### Picking a crystal by its minimum direct gap among crystals of three elements

Target: a minimum direct gap of 2.2 eV, with a tolerance of 0.1 eV, from a pool of 10 crystals of three elements. We calculate candidates one by one with HSE06 in VASP. The crystal structures were relaxed beforehand with PBEsol, a different method from the one used here. This table gives the known mean atomic mass for every candidate.

| candidate | structure | mean atomic mass (u) |
|---|---|---|
| Pb3TeSe2 | P-3m1 | 151 |
| AlGa3Sb4 | R3m | 90 |
| Li6AsN | P-6m2 | 16 |
| Si4GeSn | Imm2 | 51 |
| Ga3Sb2As | I-4m2 | 88 |
| Sr3Ti2O7 | I4/mmm | 39 |
| Zn4TeSe3 | P-43m | 78 |
| YTaO4 | P2/c | 56 |
| Ca2TeSe | P4/nmm | 72 |
| MgB2C2 | P-3m1 | 14 |

Among crystals of three elements, a higher mean atomic mass has mostly gone with a smaller minimum direct gap in earlier results. That guides which candidate we try.

1. We start with Ga3Sb2As: 0.8 eV.
2. Below the target, so a lower mean atomic mass is next: YTaO4 with 56 u. Result: 6.0 eV.
3. The linear estimate from the last two results is a mean atomic mass of about 79 u. Of those left, Zn4TeSe3 is nearest at 78 u: 2.2 eV.

So this crystal is the one we were looking for.